### Screening crystals of the NiAs type by shear modulus

Among 8 crystals of the NiAs type, we look for a shear modulus of 82 GPa within 3 GPa, computing each candidate with PBEsol in SIESTA 5.4.2. The following table gives the formation energy of the candidates, as obtained in earlier calculations.

| candidate | formation energy (eV/atom) |
|---|---|
| PdTe | -0.350 |
| NbP | -1.058 |
| AlP | -0.408 |
| HfSe | -1.183 |
| TiSi | -0.418 |
| ZrSe | -1.424 |
| ZrS | -1.837 |
| SiGe | 0.286 |

Among crystals of the NiAs type, a higher formation energy has mostly gone together with a lower shear modulus in earlier results, and the search makes use of this.

For ZrS, the first candidate, we obtain a shear modulus of 91 GPa.

The result lies above the target. We move to a higher formation energy and choose ZrSe (-1.424 eV/atom), which yields 80 GPa.

This crystal is the one the search looks for, and the search ends after two runs.